For SnO2 (rutile), we vary the biaxial strain in the (100) plane and calculate the minimum direct gap with r2SCAN-L in VASP until it meets 1.38 eV, within 0.03 eV. We can run calculations only at -3.6, -2.4, -1.2 and 0 %.

At 0 %, the first calculation yields 1.24 eV.

Because the first run already sits at an extreme setting and its value is too low, the search can only move in one direction. The next run takes -2.4 % and yields 1.55 eV.

From a linear estimate on the last two points, the target lies at about -1.1 %. The run at the nearest setting, -1.2 %, gives 1.38 eV.

That is within the tolerance, which ends the search after three runs.